We want to find, among 12 crystals of space group Cm, one with a mean nearest-neighbour distance of 2.614 Å (within 0.030 Å). Each candidate is calculated in turn using r2SCAN in the unnamed plane-wave code.

The table below lists the mean atomic mass of each candidate, which is known in advance.

```
candidate	mean atomic mass (u)
Al2Ga3InP6	47.0
Ni3Ag2Sn2	89.9
SiGe6C5	43.7
Sc2TiSnO7	33.5
CaMg2ZnCd2Se6	71.1
AlBAs2	46.9
HfTi	113.2
GaIn7Sb7As	112.5
ZnCd2HgSe4	100.8
Ga3In3Sb5As	103.1
Zr2WMoO10	44.4
Co3PtRh2	96.3
```

In crystals of space group Cm, the mean atomic mass and mean nearest-neighbour distance have tended to move together in earlier results: a higher mean atomic mass mostly means a larger mean nearest-neighbour distance. That guides the search.

First up is AlBAs2, and its mean nearest-neighbour distance is 2.183 Å.

The value is below the target. A crystal with a higher mean atomic mass is needed, so I took Ni3Ag2Sn2 (mean atomic mass of 89.9 u), and it gives 2.523 Å.

Fitting a straight line to the last two results suggests a mean atomic mass of about 101.4 u. Among the remaining candidates, ZnCd2HgSe4 (100.8 u) is nearest, and it gives 2.558 Å.

Too low, so the next choice is Ga3In3Sb5As, whose mean atomic mass is higher at 103.1 u. The result is 2.623 Å.

With this result the crystal counts as a match for 2.614 Å, and no further candidates need to be checked.